### Looking through films that contain aluminium for the right ionisation energy

The search ran over 9 films that contain aluminium, looking for an ionisation energy of 6.2 eV within 0.1 eV. Candidates were calculated one after another with HSE06@PBE in GPAW. The structures we used had already been relaxed with PBEsol, a different method from the one used here. Earlier calculations had already given us the band gap of all the candidates. They are listed here.

| candidate | crystal structure | film | band gap (eV) |
|---|---|---|---|
| Al6SbAs3P2(010) | Cm | 18.1 Å | 1.3 |
| InAlSb2(11-20) | R3m | 11.2 Å | 1.0 |
| Al2O3(11-20) | R3m | 7.6 Å | 5.0 |
| AlIn2P3(100) | I-4m2 | 8.1 Å | 1.9 |
| AlGa4As4P(010) | Cm | 7.9 Å | 1.7 |
| AlGa2As2P(010) | Imm2 | 5.9 Å | 0.9 |
| AlIn2N3(010) | Imm2 | 20.3 Å | 1.5 |
| Al2GaAsP2(010) | Imm2 | 5.9 Å | 0.9 |
| AlB2N3(11-20) | P3m1 | 8.2 Å | 3.6 |

Earlier results for films that contain aluminium showed that those with a larger band gap mostly had a higher ionisation energy. We used that to guide the choice. The search began with AlGa2As2P(010), at 5.8 eV. That was too low, so the next crystal had a larger band gap. It was AlIn2N3(010), with 1.5 eV, and it gave 5.9 eV. Going by a straight line through the two latest results, we wanted a band gap near 3.3 eV. That pointed to AlB2N3(11-20), with 3.6 eV, which gave 6.2 eV. That matched the target of 6.2 eV, and the search ended after three runs.